This search goes through 9 crystals that contain gallium to find one with a band gap of 1.083 eV, within 0.100 eV. The band gap is calculated for one candidate at a time, using HSE06+D3(BJ) in VASP. These calculations start from structures that had already been relaxed with PBEsol. The table below gives the mean atomic mass of each candidate, which is known beforehand.

| candidate | mean atomic mass (u) |
|---|---|
| Ga5InAs2P4 (P1) | 61.43 |
| Ga2SbP (P-4m2) | 73.05 |
| Cs2LiGaH4F2 (C2/m) | 38.45 |
| La2AlGaO6 (P4/mmm) | 47.05 |
| Al3GaP4 (P-43m) | 34.32 |
| GaInSbP (P3m1) | 84.32 |
| Al4GaAs2P3 (Cm) | 42.04 |
| GaP (zinc blende) | 50.35 |
| AlGa2In3As6 (P1) | 80.03 |

In earlier results for crystals that contain gallium, the crystals with a smaller band gap were mostly the ones with a higher mean atomic mass, so we use the mean atomic mass to guide the search. We start with La2AlGaO6, which gives 4.817 eV. To bring the value down, we choose a crystal with a higher mean atomic mass, namely GaInSbP (84.32 u). The result is 0.675 eV. A straight line through the last two results puts the target at a mean atomic mass of about 80.65 u. Of the candidates left, AlGa2In3As6 comes nearest (80.03 u), and it gives 1.083 eV. The result falls inside the tolerance, so this crystal is the one we were after.